Which crystal should we pick? The candidates are 17 crystals that contain bismuth. The goal is an effective hole mass of 0.535 mₑ, within 0.040 mₑ. We compute the effective hole mass of each candidate separately, with r2SCAN+D3(BJ) in VASP.

The table below lists the band gap for each candidate. These values come from earlier calculations.

| candidate | band gap (eV) |
|---|---|
| BiSb3Te2Se4 (Cm) | 0.65 |
| Bi4As2Se3 (P-3m1) | 0.51 |
| Bi2TeSe2 (R-3m) | 0.99 |
| TaBiC2 (P6_3mc) | 0.98 |
| AgBiPCl (R3m) | 0.80 |
| Bi2SeSCl2 (Pmc2_1) | 2.15 |
| BiSbTe2S (R3m) | 0.35 |
| Bi4Sb4TeSe5S6 (Pm) | 0.35 |
| CuBiTeCl2 (Cmcm) | 1.35 |
| BiBr (C2/m) | 0.86 |
| Bi3SbTe2Se2S2 (Cm) | 0.32 |
| Bi4P2Se3 (P-3m1) | 0.51 |
| Sc2BiSbTe6 (Pm) | 0.81 |
| Bi2Se2ICl (Pmn2_1) | 1.79 |
| Bi2Sb4Te9 (Cm) | 0.42 |
| InBi2SbTe6 (Cm) | 0.48 |
| SiBiTe3 (P-31m) | 0.97 |

We can use a trend seen in crystals that contain bismuth. Those with a larger band gap mostly have a larger effective hole mass. Our first calculation is for CuBiTeCl2. It gives 1.122 mₑ. Too high, so the next pick has a smaller band gap. That is BiSb3Te2Se4, at 0.65 eV, and it comes out at 0.395 mₑ. A linear estimate from the last two results points to a band gap near 0.78 eV. The closest remaining candidate is AgBiPCl, with 0.80 eV. Its result is 0.520 mₑ. This is close enough. AgBiPCl, with 0.520 mₑ, meets the target. We needed three runs.